Target: a density of 5.678 g/cm³, within 0.200 g/cm³, among 11 crystals that contain germanium. Each candidate is calculated with PBEsol in Quantum ESPRESSO, one after the other. The table below gives the known mean atomic mass for every candidate.

```
candidate             mean atomic mass (u)
Ru2SiGe (P2_1)                        75.7
Si3Ge (Cm)                            39.2
ZrGeO3 (Pnma)                         42.4
Fe2GeS4 (spinel)                      44.7
In2Ge (antifluorite)                 100.8
Ba4SiGe3O12 (P1)                      49.4
ZnCu2GeSe4 (I-42m)                    72.6
SiGeC2O8 (P1)                         21.1
GeSnO4 (Cmmm)                         42.6
GeSnO4 (I4_1/a)                       42.6
VMoGe4 (Pmc2_1)                       72.9
```

The choice of candidate follows a trend from earlier results for crystals that contain germanium: where the mean atomic mass is higher, the density is mostly higher as well.

The search starts with Ru2SiGe, which gives 9.328 g/cm³. The result lies above the target. Next is ZrGeO3, whose mean atomic mass of 42.4 u is lower, and the calculation gives 5.653 g/cm³. That is within the tolerance, which ends the search with this crystal.